The aim is to find the biaxial strain in the (001) plane at which ScAl2InN4 (P2/m) has an in-plane stress of -8.3 GPa, within 1.0 GPa. The runs use PBE in VASP 6.6.1. Runs can be made at -2, -1, +1 and +2 % only.

At +2 %, the first result is 9.3 GPa.

The last result was too high. In general, more stretching needs more tensile stress. This led to -1 % as the next setting, with a result of -5.2 GPa.

A straight line through the last two runs reaches the target at about -1.6 %. The nearest available setting is -2 %. It gives -10.9 GPa.

Neither -2 % nor -1 % gives a result within the tolerance, although the target of -8.3 GPa lies between them. They are neighbouring settings. The closer value, -10.9 GPa, belongs to -2 %. A straight line between the two results reaches the target at about -1.5 %.